A search over crystals that contain arsenic for a given density

The task is to pick out, from 12 crystals that contain arsenic, a crystal whose density is 5.29 g/cm³ within 0.20 g/cm³. Each candidate is calculated in turn with BEEF-vdW, using VASP 6.6.1. We already know the mean atomic mass of all the candidates. They are listed here:

| candidate | mean atomic mass (u) |
|---|---|
| AlGaIn2As4 (P-4m2) | 78.3 |
| AlNi5As (P4/mmm) | 56.5 |
| CaBiAsO6 (P312) | 46.7 |
| MoAs (NiAs type) | 85.4 |
| Ga5Sb2As3 (Imm2) | 81.7 |
| In2AsP (P4/mmm) | 83.9 |
| In3As2N (Cmc2_1) | 84.7 |
| Al4Cu2AsPSe4 (C222) | 54.7 |
| Sc2AsTe (R-3m) | 73.1 |
| Hg2GeSnAsP3 (P1) | 95.0 |
| MgBeSi2As4 (I-4) | 48.6 |
| Si3As4 (P6_3/m) | 54.8 |

The choice was guided by earlier results for crystals that contain arsenic, where those with a higher mean atomic mass mostly had a higher density. I started with Al4Cu2AsPSe4, which gave 4.03 g/cm³. The result lies below the target. The next candidate was Sc2AsTe, with a higher mean atomic mass of 73.1 u, and it gave 5.21 g/cm³. Since that is close enough to 5.29 g/cm³, this crystal is the one the search was meant to find, and the search ends after two runs.